At which strain along [0001] under uniaxial stress does Na2Sr2CS (P-6) have a mean nearest-neighbour distance of 2.776 Å, to within 0.001 Å? Calculations with PBEsol in VASP are used to answer this. At present, the calculations can be carried out at -1.5, 0, +1.5 and +3 % only.

A first run at 0 % comes out at 2.780 Å. That is too high, and one run does not show which way to go, so a second run follows at +1.5 %. It gives 2.776 Å. This lies within the tolerance, so the search ends here.